## Search over share of W replaced by Au for a target mean nearest-neighbour distance of W (bcc)

The aim is a mean nearest-neighbour distance of 2.7974 Å for W (bcc), within 0.0050 Å, and the share of W replaced by Au needed for it is determined by calculation (PBE, VASP). The runs are limited to 0, 25, 50, 75 and 100 %, and no other settings can be calculated.

A first run was made at 100 %, giving 2.8611 Å. Since the first run, at an extreme setting, gave a value that was too high, the settings on one side only are left. The next run is made with 75 %, giving 2.8219 Å.

A linear estimate from the last two runs places the target near 59 %. The closest available setting is 50 %, where 2.7987 Å was obtained. The tolerance is met, so the search is ended here.